Using G0W0@PBE in VASP, we calculate the band gap of 11 crystals of space group P2_1 one by one until one comes within 0.100 eV of 7.334 eV. These calculations start from structures that had already been relaxed with PBEsol. Here are the candidates with their known mean atomic mass:

| candidate | mean atomic mass (u) |
|---|---|
| AlGaInN3 | 42 |
| Fe2SbAsS2 | 62 |
| ZrHfO4 | 56 |
| SiGeN2O | 29 |
| ScTaO4 | 48 |
| AlGaO3 | 29 |
| ScNbO4 | 34 |
| LiAgCO3 | 29 |
| SiGeO4 | 27 |
| YAlInN3 | 45 |
| YNbO4 | 41 |

In earlier results for crystals of space group P2_1, the crystals with a smaller band gap were mostly the ones with a higher mean atomic mass, so we use the mean atomic mass to guide the search. The first candidate is YAlInN3, and its band gap comes out as 3.053 eV. That is too low. The next candidate, SiGeO4, has a lower mean atomic mass (27 u) and gives 7.299 eV. The result falls inside the tolerance, so this crystal is the one we were after.